## Screening of crystals of four elements by minimum direct gap

A crystal with a minimum direct gap of 0.68 eV, to within 0.08 eV, is to be found among 11 crystals of four elements. Each candidate is calculated in turn with PBE+D3 in Quantum ESPRESSO. Earlier calculations provide the mean nearest-neighbour distance of every candidate. The values are shown below.

| candidate | structure | mean nearest-neighbour distance (Å) |
|---|---|---|
| K2CaC2O6 | R-3m | 1.67 |
| LaAl2BiO6 | I-42m | 2.03 |
| MgZnCdS3 | P3m1 | 2.41 |
| MgZnCdTe3 | P3m1 | 2.73 |
| Cs2Sn2Br3Cl3 | P-4m2 | 3.08 |
| Na2ZnGeO4 | C222_1 | 1.92 |
| RbCaInP2 | P-4m2 | 2.87 |
| AlGaSbAs | R3m | 2.53 |
| AlGaInP3 | P3m1 | 2.39 |
| GaBPN | P-6m2 | 1.85 |
| Al4Te2SeS | P3m1 | 2.53 |

For crystals of four elements, earlier results indicate that the minimum direct gap mostly falls as the mean nearest-neighbour distance rises. Candidates were therefore chosen on this basis. The search begins with Na2ZnGeO4, which gives 2.79 eV. Since the value is too high, a candidate with a larger mean nearest-neighbour distance is chosen. MgZnCdTe3 (2.73 Å) gives 1.06 eV. A straight line through the last two results puts the target at a mean nearest-neighbour distance of about 2.91 Å. Of the remaining candidates, RbCaInP2 comes closest (2.87 Å), and it gives 0.98 eV. A crystal with a larger mean nearest-neighbour distance is required, as the last value is too high. Cs2Sn2Br3Cl3, whose mean nearest-neighbour distance is 3.08 Å, yields 0.70 eV. The target 0.68 eV is thereby met, so this crystal was taken as the one looked for.